Calculations with PBE+D3(BJ), performed in VASP, are used to find the biaxial strain in the (0001) plane that brings the strain normal to the plane of ZrWS4 (P-6m2) to 0.494 % within 0.060 %. The settings accessible to the calculations are restricted to -2, -1, +1 and +2 %.

At -2 %, a value of 0.602 % is obtained. It is known that a crystal that is stretched in a plane usually gets thinner across it. With the value so far too high, +1 % was therefore calculated next, giving -0.297 %. The target lies between the results at -2 % and +1 %, so the next calculation is carried out at -1 %, giving 0.308 %. No setting was found within the tolerance. The target, 0.494 %, falls between the values for the neighbouring settings -2 % and -1 %, of which -2 % comes closest with 0.602 %. A straight line between them gives the target at approximately -1.6 %.